The thickness of a film with (100) faces that gives Na2BiSbO4 (C2) a chosen minimum direct gap

For Na2BiSbO4 (C2), the minimum direct gap depends on thickness of a film with (100) faces. The aim is a value of 1.60 eV, within 0.03 eV. The calculations are done with PBE in Quantum ESPRESSO. The settings at which a calculation may be performed are restricted to 5.9, 8.8, 11.8 and 14.7 Å.

The search begins at 5.9 Å. There the value is 2.10 eV. The first value was too high. It came from a setting at the end of the range. Every other setting lies on the same side. We try 11.8 Å and get 1.60 eV. This result is within the tolerance. In total the search used two runs.